Biaxial strain in the (100) plane as a handle on the volume per atom of NbWSeS3 (C2/m)

We look for the biaxial strain in the (100) plane at which NbWSeS3 (C2/m) has a volume per atom of 18.18 Å³, within 0.05 Å³, using PBE+D3(BJ) in VASP. Only the settings -1.5, -0.75, 0, +0.75 and +1.5 % are available for runs.

Our first run is at 0 %. It yields 18.67 Å³.

The current result is too high. We know that stretching a crystal usually gives it more volume, so we move to -1.5 %, and the value there is 18.20 Å³.

That is close enough to the target of 18.18 Å³, and the search stops.